### Matching a target ionisation energy within films with (001) faces

We ask which of 12 films with (001) faces has an ionisation energy of 6.0 eV, within 0.2 eV, and calculate the ionisation energy one candidate at a time with HSE06 in the unnamed code. Before these calculations, we relax the crystal structures with PBE.

From earlier calculations, the band gap of each candidate is known:

| candidate | crystal structure | film | band gap (eV) |
|---|---|---|---|
| In2WO6(001) | P4_2/mnm | 4.8 Å | 2.3 |
| Mg3Zn2O5(001) | Immm | 15.1 Å | 2.7 |
| CO2(001) | P4_12_12 | 4.2 Å | 7.3 |
| Mg2ZnO3(001) | Immm | 13.6 Å | 2.9 |
| Rb3B3H8F4(001) | – | 10 Å, F at the surface | 6.7 |
| Si(001) | Ia-3 | 13.3 Å, H-capped | 0.5 |
| Rb3B3H8Cl4(001) | – | 10 Å, Cl at the surface | 2.4 |
| SrCaSi(001) | Pnma | 9.1 Å | 0.6 |
| RbBH4(001) | – | 10 Å, H at the surface | 6.7 |
| RbF(001) | rock salt | 11.5 Å | 6.5 |
| Zr3HfO8(001) | Immm | 6.9 Å | 5.3 |
| RbBiO2(001) | C2/c | 12.6 Å | 3.1 |

Among films with (001) faces, a larger band gap mostly goes with a higher ionisation energy, according to earlier results. The search uses this to pick the next candidate.

1. The search starts with Mg3Zn2O5(001) and yields 6.5 eV.
2. The result exceeds the target. We therefore pick In2WO6(001), whose band gap is smaller at 2.3 eV, and obtain 6.0 eV.

It is the crystal the search is after, so no further candidate is checked.